Crystals of space group R-3: selection by minimum direct gap

Among 15 crystals of space group R-3, a crystal with a minimum direct gap of 1.1 eV, to within 0.2 eV, was sought. Candidates were calculated one after another with PBE, using VASP 6.6.1. The following table records the formation energy of the candidates, taken from calculations made earlier.

```
candidate  formation energy (eV/atom)
CaZrO3                        -3.3234
NaBiO3                        -1.1785
InCuC2O6                      -1.2313
La2TiZnO6                     -2.9817
GePbB2O6                      -1.9526
Ba2BiSbO6                     -2.0353
YAlO3                         -3.1857
Li2TaPO6                      -2.3189
CaPdBr6                       -0.9196
La2YAlO6                      -3.3437
Li2NbBiO6                     -1.8937
Li6MoO6                       -2.0392
ZnCdC2O6                      -1.4069
La2BeSnO6                     -2.6261
ZrTeH2O6                      -1.4572
```

Earlier results for crystals of space group R-3 showed that those with a higher formation energy mostly had a smaller minimum direct gap, and this guided the choice of candidates.

GePbB2O6 was calculated first, and its minimum direct gap was found to be 4.1 eV. The value lay above the target, so the search moved to a higher formation energy. For CaPdBr6, with -0.9196 eV/atom, the calculation gave 0.8 eV. By a linear estimate from the two latest results, the target corresponds to a formation energy of about -1.0135 eV/atom. The closest remaining candidate, NaBiO3 at -1.1785 eV/atom, yielded 1.2 eV. This crystal satisfied the requirement of 1.1 eV, and the search closed after three runs.